## Searching among crystals of three elements for a target effective hole mass

The aim is to find which of 16 crystals of three elements has an effective hole mass of 1.61 mₑ within 0.08 mₑ. Calculations with r2SCAN in VASP 6.6.1 treat the candidates one after the other.

The following table collects the minimum direct gap of each candidate as obtained in earlier calculations.

```
candidate  structure  minimum direct gap (eV)
AlB4N5           R3m                     4.67
HfTiO4      P2_12_12                     3.14
ZrSiO4      P2_12_12                     3.74
GaInO3           R3m                     1.29
Ga2CdS4       spinel                     2.16
Ge2PbC3         P3m1                     0.86
CaSeO4        I4_1/a                     4.36
Al2GaN3       I4/mmm                     4.20
Cd2TeSe        P-4m2                     0.91
LiAsSe2         C2/m                     0.49
SiPbO3          Amm2                     1.81
CsCu3S2        P-3m1                     1.96
Na4HgP2         R-3m                     1.49
Al4As3P        P-43m                     1.69
ScAlO3          C2/c                     4.52
Li2CO3      P6_3/mmc                     4.86
```

Among crystals of three elements, earlier results indicate that the minimum direct gap and the effective hole mass mostly rise together, with a larger minimum direct gap pointing to a larger effective hole mass. This guides the search. For SiPbO3, the first candidate, the calculation gives 0.39 mₑ. A larger minimum direct gap should raise the result, so we calculate ZrSiO4, with 3.74 eV, and find 1.57 mₑ. The crystal thus meets the target of 1.61 mₑ, and no further candidate is needed.